# Setting the mean nearest-neighbour distance of TiO2 (I4_1/amd) through the biaxial strain in the (001) plane

Which biaxial strain in the (001) plane brings the mean nearest-neighbour distance of TiO2 (I4_1/amd) to 1.9393 Å? We accept anything within 0.0030 Å. To find out, we run Buckingham in LAMMPS. There are runs at -1.6, -0.8, 0, +0.8 and +1.6 %. Those are the only settings we can use.

First try: +1.6 %. That gives 1.9537 Å. The value came out too high. What we know is that stretching a crystal usually moves its atoms apart. So 0 % is the sensible next step. It gives 1.9275 Å. Draw a straight line through the last two runs. It hits the target at about +0.72 %. The nearest setting we can use is +0.8 %, and it gives 1.9404 Å. This is close enough to 1.9393 Å. We are done, after three runs.

All the runs are collected in the table that follows. The order is the order in which they were made.

```
strain (%)	mean nearest-neighbour distance (Å)
1.6	1.9537
0	1.9275
0.8	1.9404
```